We want to find the strain along [010] under uniaxial stress that brings the mean nearest-neighbour distance of Al2Ru (Fddd) to 2.5661 Å, give or take 0.0007 Å, using PET-OMat-S+D3(BJ) in UPET. Runs can be done at 0, +1.2, +2.4 and +3.6 %, but not at any setting in between or beyond.

A first calculation at 0 % yields 2.5683 Å. The first run used the setting at one end of the range, and its value came out too high. That leaves only settings on one side, so the next run uses +2.4 %. It gives 2.5614 Å. A straight line through the last two runs reaches the target at about +0.8 %. The nearest available setting is +1.2 %, which gives 2.5646 Å. Between 0 % and +1.2 %, two neighbouring settings, the result crosses the target of 2.5661 Å, yet neither result is close enough to count. The best we can offer is +1.2 %, which gives 2.5646 Å. Linear interpolation places the target near +0.7 %.